### The formation energy of crystals that contain copper and the search for a target value

Among 11 crystals that contain copper, we looked for a formation energy of −1.077 eV/atom, within 0.060 eV/atom. The formation energy was computed with PBE in VASP for one candidate at a time. Earlier calculations provide the mean nearest-neighbour distance for all candidates. The table lists them.

```
candidate       structure  mean nearest-neighbour distance (Å)
Co2Cu4PtRu           P4mm                                2.535
Co3Ni4Cu3            P4mm                                2.479
GaCuS2               P3m1                                2.271
Zn2CuSnO4            C2/m                                1.956
GaCu6Pt            P4/mmm                                2.610
MgCuSn       half-Heusler                                2.705
Ba3Cu3SiGe2           R32                                2.776
Al2CuO4            spinel                                1.936
Ni4CuPdSn2           R-3m                                2.559
Ba2CuSe3              P-6                                2.632
Li4FeCuO4            P2/m                                1.944
```

We guided the choice by a trend seen in earlier results for crystals that contain copper. Those with a larger mean nearest-neighbour distance mostly show a higher formation energy. The first calculation, for Ni4CuPdSn2, gives −0.187 eV/atom. The value is too high. The next candidate, GaCuS2, has a smaller mean nearest-neighbour distance of 2.271 Å and gives −0.482 eV/atom. To lower the result, we chose Zn2CuSnO4, whose mean nearest-neighbour distance is smaller (1.956 Å). This gives −1.056 eV/atom. The result lies within the tolerance. This crystal is the one sought for a target of −1.077 eV/atom, found after three runs.